# Reaching a target minimum direct gap for CdGeO3 (R-3c) by adjusting the pressure

Which pressure gives CdGeO3 (R-3c) a minimum direct gap of 3.09 eV? We accept any result within 0.05 eV. To find out, we run HSE06+D3(BJ) calculations in VASP 6.6.1. The structures used here were not relaxed with the same method. They were relaxed beforehand with PBEsol. Keep in mind that only a few settings are available. They are 0, 5, 10 and 20 GPa.

Our starting point is 20 GPa. There the calculation gives 3.81 eV. The first run sat at one end of the range of settings, and its result came out too high. That leaves settings on one side only. The next run, at 10 GPa, gives 3.35 eV. Let us use a straight line through the last two results. It suggests about 4.3 GPa. The closest setting we can run is 5 GPa. The result there is 3.09 eV. This value lies within the tolerance. The search ends after three runs.